Selecting among crystals that contain magnesium by minimum direct gap

We seek, among 9 crystals that contain magnesium, a crystal whose minimum direct gap equals 2.46 eV to within 0.10 eV, calculating the minimum direct gap of each candidate in turn with GPAW using HSE06@PBE. The geometries entering these calculations stem from an earlier relaxation with r2SCAN. The mean atomic mass of every candidate is already known and is listed in the following table.

```
candidate              mean atomic mass (u)
Mg2SiO4 (Pbam)                        20.10
MgGeO2 (R-3m)                         32.23
CaMg2CdTe4 (Cm)                       88.94
Mg2Ge2N3Cl3 (R3)                      34.22
Mg2ZnO3 (P3m1)                        27.00
BaMg3Nb2Al2O12 (I4mm)                 32.10
KMgCO3F (P-6m2)                       20.34
MgCdW2O8 (P2)                         52.70
Mg3Te2Se (Imm2)                       67.85
```

Earlier results for crystals that contain magnesium show that those with a higher mean atomic mass mostly have a smaller minimum direct gap, and this trend guided the choice of candidates.

The search starts with KMgCO3F, for which the calculation gives 5.53 eV.

The value lies above the target, which points to a candidate whose mean atomic mass is higher. For Mg3Te2Se, with 67.85 u, the result is 2.97 eV.

Too high a result leads next to CaMg2CdTe4, whose mean atomic mass of 88.94 u is higher, and the calculation gives 2.49 eV.

As this result meets the target within the tolerance, this crystal is the one being looked for, and the search was complete after three runs.